Choice of the pressure for a prescribed volume per atom of Sr3SiS (P3m1)

At which pressure does Sr3SiS (P3m1) attain a volume per atom of 31.2 Å³ (tolerance 0.3 Å³)? This is addressed with PBEsol calculations performed in the unnamed code. Calculations are available only at the following settings: 0, 1, 2 and 4 GPa.

The first setting, 0 GPa, yields 33.2 Å³.

The result so far is too high. Given that pressure lowers the volume per atom, 2 GPa is chosen next and yields 29.9 Å³.

From a straight line through the last two runs, the target lies at about 1.2 GPa. The run at 1 GPa, the closest available setting, gives 31.1 Å³.

With this result inside the tolerance, the search concludes after three runs.